### What uniaxial strain along z gives ZrS2 (CdI2 type) the wanted band gap

I search for the uniaxial strain along z that gives ZrS2 (CdI2 type) a band gap of 0.77 eV (tolerance 0.01 eV), calculating with PBE+D3(BJ) in the unnamed plane-wave code. Runs are possible at -3, -2.5, -2, -1.5, -1, -0.5, 0, +0.5, +1, +2 and +2.5 % only, so I have to work with those points.

First run at 0 %: 0.66 eV. This falls short of the target. I do not yet know the direction, so the second run is at +0.5 %. Result: 0.69 eV.

Drawing a straight line through the last two results, I expect the target near +1.83 %. I run the closest setting, +2 %, and get 0.77 eV. The result matches the target of 0.77 eV closely enough, so I end the search.